# Searching films that contain iodine for one with the wanted electron affinity

The question was which of 11 films that contain iodine has an electron affinity of 3.719 eV, to within 0.100 eV. I calculated the electron affinity for one candidate at a time with SCAN in VASP 6.6.1. These calculations start from structures relaxed earlier with PBEsol.

The table below gives the band gap for each candidate, taken from earlier calculations.

| candidate | crystal structure | film | band gap (eV) |
|---|---|---|---|
| Cs2ZrI6(111) | Fm-3m | 20.0 Å | 2.11 |
| LiIO3(10-10) | P6_3 | 18.7 Å | 3.84 |
| Mg2AsI(11-20) | P3m1 | 4.1 Å | 1.76 |
| Cd2P3I(001) | C2/c | 3.7 Å | 1.58 |
| Na4H2ICl(11-20) | – | 7 Å, I at the surface | 3.88 |
| CsI3(010) | Pnma | 17.0 Å | 2.06 |
| Mg3H2I2Cl2(100) | – | 7 Å, I at the surface | 2.87 |
| KI(001) | rock salt | 10.5 Å | 4.71 |
| CsI(110) | rock salt | 13.5 Å | 4.10 |
| InI(001) | Cmcm | 14.1 Å | 1.85 |
| KIO3(010) | P2_1/m | 9.6 Å | 3.72 |

For films that contain iodine, previous results suggest that where the band gap is larger, the electron affinity is mostly smaller. I let that guide the search.

The search began with Mg3H2I2Cl2(100), giving 3.034 eV. Too low, so I moved to a crystal with a smaller band gap, namely CsI3(010) (2.06 eV), which gave 3.782 eV. This crystal fits the target, so no further candidates needed checking.